# Finding a crystal with a given transverse speed of sound among crystals with the cubic perovskite structure

We now ask which of 13 crystals with the cubic perovskite structure has a transverse speed of sound of 3.609 km/s, within 0.100 km/s, calculating the transverse speed of sound for one candidate at a time with r2SCAN in VASP 6.6.1.

From earlier calculations we already know the mean nearest-neighbour distance of each candidate, as listed in the following table.

| candidate | mean nearest-neighbour distance (Å) |
|---|---|
| CsNbO3 | 2.232 |
| RbBiO3 | 2.310 |
| CsCdI3 | 3.239 |
| KCaF3 | 2.393 |
| LaCuO3 | 2.081 |
| CsPbBr3 | 3.204 |
| BaTiO3 | 2.164 |
| YAlO3 | 1.992 |
| BaNbO3 | 2.239 |
| NbPbO3 | 2.197 |
| CaGeO3 | 2.024 |
| CsGeCl3 | 2.851 |
| CsSnCl3 | 3.017 |

Within crystals with the cubic perovskite structure, earlier results show that a lower transverse speed of sound is mostly found together with a larger mean nearest-neighbour distance, and we let this guide the choice.

1. We start with YAlO3, whose transverse speed of sound comes out as 5.319 km/s.
2. This is too high, so a crystal with a larger mean nearest-neighbour distance is chosen next: KCaF3, with a mean nearest-neighbour distance of 2.393 Å. It gives 3.282 km/s.
3. A straight line through the last two results puts the target at a mean nearest-neighbour distance of about 2.329 Å. Of the crystals left, RbBiO3 comes nearest, with 2.310 Å, and it gives 3.308 km/s.
4. Since the value is too low, the search turns to a smaller mean nearest-neighbour distance, choosing NbPbO3 (2.197 Å). It gives 2.201 km/s.
5. Against the rule of thumb, the result for NbPbO3 moved away from the target, so the mean nearest-neighbour distance alone does not settle the matter. We proceed with the next step. As the last result is too low, we pick CaGeO3, whose mean nearest-neighbour distance of 2.024 Å is smaller, and find 5.186 km/s.
6. The straight line through the two most recent results reaches the target at a mean nearest-neighbour distance of about 2.115 Å. Choosing the nearest remaining crystal, LaCuO3 with 2.081 Å, we find 3.638 km/s.

This crystal thus meets the target of 3.609 km/s within the tolerance, and the search is complete after six runs.